For Ge2SiN4 (P2_1/m), which biaxial strain in the (001) plane gives a mean nearest-neighbour distance of 1.7903 Å? Within 0.0010 Å is close enough. Calculations with MACE-MPA-0 in MACE will tell. Bear in mind that the runs are limited to 0, +1, +2 and +3 %.

Run one, at +3 %, returns 1.8015 Å. So far the value is too high. Since stretching a crystal usually moves its atoms apart, the search moves to +1 %. The result is 1.7929 Å. A straight line through the last two runs reaches the target at about +0.4 %. The nearest setting available is 0 %. It gives 1.7867 Å. No setting meets the target. The settings 0 % and +1 % are neighbours, and 1.7903 Å falls between their results. Both miss the tolerance. The nearer is +1 %, with 1.7929 Å. Linear interpolation puts the target at roughly +0.6 %.